### Tuning the longitudinal speed of sound of CoNiPt2 (Cmmm) by share of Pt replaced by Pd

At what share of Pt replaced by Pd is the longitudinal speed of sound of CoNiPt2 (Cmmm) equal to 4.8 km/s, within 0.1 km/s? We answer with PET-OMat-S runs in UPET. The available settings are limited to 25, 50, 75 and 100 %.

At 50 %, the first run gives 4.6 km/s. One run below the target fixes no direction, so a second is made at 75 %, giving 4.8 km/s. This is within the tolerance, and the search stops here, after two runs.